## Finding a crystal with a set band gap among crystals of space group Pmm2

Goal: find, among 11 crystals of space group Pmm2, a crystal whose band gap is 1.6 eV give or take 0.1 eV. Method: HSE06, code: VASP 6.6.1, one crystal per run. The crystal structures were relaxed beforehand with rev-vdW-DF2, not with the method used for these values.

Each candidate's mean atomic mass is known in advance and given below.

```
candidate	mean atomic mass (u)
MoSn3Se8	90
InPb2PO6	66
CrAlCl2O2	30
Pb4Se3S	137
AlGaB2Sb4	76
WMo3Te8	124
NbInPb2O6	72
Al3B5N8	15
W3MoSe8	107
CrGaS2Br2	58
AlCoBi2O6	60
```

Earlier results tell us that for crystals of space group Pmm2, the band gap is mostly smaller when the mean atomic mass is higher. That guides the choice here. We begin with WMo3Te8 and obtain 1.2 eV. Since we fell short, we look for a lower mean atomic mass. MoSn3Se8, at 90 u, gives 0.0 eV. With MoSn3Se8 we went further from the target instead of closer. The mean atomic mass clearly does not decide everything, but we continue. To bring the value up we choose a lower mean atomic mass: CrGaS2Br2 has 58 u and gives 1.6 eV. That is close enough to 1.6 eV, and this crystal is the one we were after.